### Tuning the mean nearest-neighbour distance of Si3Ge5 (P3m1) through the biaxial strain in the (0001) plane

At which biaxial strain in the (0001) plane does Si3Ge5 (P3m1) reach a mean nearest-neighbour distance of 2.455 Å, within 0.001 Å? This is answered with PET-OMat-S calculations in UPET 0.3.1. Only the settings 0, +1, +2 and +3 % are available for calculation.

The search starts at 0 %, which gives 2.434 Å. The search has so far given a value that is too low. We used the fact that stretching a crystal usually moves its atoms apart to choose the next setting. That setting is +2 %. The result is 2.450 Å. A straight line through the last two runs reaches the target at about +2.6 %. The nearest available setting is +3 %, which gives 2.455 Å. This result matches the target of 2.455 Å within the tolerance. The search ends here, after three runs.

The following table gives every run described above, in the order of execution.

```
strain (%),mean nearest-neighbour distance (Å)
0,2.434
2,2.450
3,2.455
```